The strain along [11-20] under uniaxial stress at which TiSnS4 (P3m1) attains a specified minimum direct gap

The aim is to find the strain along [11-20] under uniaxial stress at which TiSnS4 (P3m1) attains a minimum direct gap of 0.57 eV (tolerance 0.01 eV). Calculations with PBE+D3(BJ) in VASP are used to answer this. Only the settings -2.25, -1.5, -0.75 and 0 % are accessible to the calculations.

The run at -0.75 % returns 0.52 eV. The value falls short of the target, and one run alone does not indicate the direction of change. A second run at -2.25 % yields 0.41 eV. The straight line through the previous two results meets the target at about -0.07 %. Taking the nearest available setting, 0 %, the value obtained is 0.57 eV. The target is thereby reached within the tolerance, which ends the search after a total of three runs.